The objective is a band gap of 1.893 eV for SnO2 (Fd-3m), to within 0.007 eV, by adjusting the shear strain between [110] and [001]. Each run is a PBEsol calculation in SIESTA. Calculations are available only at the following settings: 0, +1.5, +3 and +4.5 %.

The first run, at 0 %, gives 1.940 eV. With the first run at the limit of the range giving too high a value, the remaining settings all lie on one side of it. Of these, +1.5 % is taken next. The result is 1.897 eV. The result is close enough to the target, and the search stops after two runs.